Candidates are calculated one after another until one has a net spin moment per atom of 1.099 μB, within 0.100 μB. The pool holds 16 crystals that contain gadolinium. The method is PBE in VASP 6.6.1. The mean nearest-neighbour distance of every candidate is known from earlier calculations. It is listed below.

```
candidate  structure  mean nearest-neighbour distance (Å)
Gd2Sn2O7       Fd-3m                               2.1416
GdCu       CsCl type                               3.0418
GdYBi2          R-3m                               3.1782
GdB6           Pm-3m                               1.8358
KGdRu2S6      P4/mmm                               2.4904
GdSc3O6           Cm                               2.0356
GdBi2BrO4     P4/mmm                               2.4400
LaGdCu2O4       C2/m                               1.9631
GdHgPb      P6_3/mmc                               3.1651
KGdCr2O6      P4/mmm                               2.0451
GdMgHgPt       F-43m                               3.0303
GdYAl2O6         R32                               1.9821
GdInPb      P6_3/mmc                               3.2207
Gd3AlC         Pm-3m                               2.6736
GdNbO4          Cmmm                               2.0417
CeGd2O3        I-4m2                               2.3204
```

For crystals that contain gadolinium, the mean nearest-neighbour distance and the net spin moment per atom tend to rise together. A larger mean nearest-neighbour distance usually means a larger net spin moment per atom. The search uses this pattern. The calculation for Gd2Sn2O7 comes first. Its net spin moment per atom is 1.273 μB. This is above the target. The next candidate should have a smaller mean nearest-neighbour distance. The choice is KGdCr2O6 (2.0451 Å), which gives 1.100 μB. This crystal meets the target of 1.099 μB. The search ends here.